The strain along [001] under uniaxial stress is sought at which TiVSi2 (Cmmm) has a volume per atom of 13.57 Å³, to within 0.01 Å³. The volume per atom is calculated with PBEsol using CP2K 2026.2. Runs can be performed at -1.5, 0, +1.5 and +3 %, and at no other setting.

The first run, at 0 %, gives 13.51 Å³. It is known that stretching a crystal usually gives it more volume. As the value was too low, the search moved to +3 %, and the result was 13.57 Å³. The result agrees with the target of 13.57 Å³ within the tolerance, so no further runs were made.